For W4MoN5 (Cm), which pressure brings the volume per atom to 10.102 Å³, give or take 0.020 Å³? We find out by running CHGNet 0.3.0 in the chgnet package. Only the settings 0, 4, 8 and 12 GPa can actually be computed here.

The first run, at 0 GPa, gives 10.369 Å³. So far the result is too high. We know that pressure lowers the volume per atom. That points us to 8 GPa, and this run gives 10.095 Å³.

This is within the tolerance, and no further runs are needed. If we interpolate between the runs, the value hits 10.102 Å³ exactly at roughly 7.80 GPa.